At which biaxial strain in the (001) plane does the band gap of ZnTe (zinc blende) come to 1.215 eV, within 0.005 eV? Calculations with PBEsol, run in SIESTA, are used to settle this. The available settings are -1, -0.5, 0, +0.5 and +1 %, and runs at any other setting are not possible.

Starting at 0 %, the workflow obtains 1.266 eV. The value lies above the target. Since one run alone does not reveal the direction, a second run is made at +1 %, which gives 1.172 eV. From the last two points, a linear estimate places the target at roughly +0.54 %. The run at +0.5 %, the closest setting on offer, returns 1.218 eV. The result is within the tolerance, so the workflow accepts it and stops the search.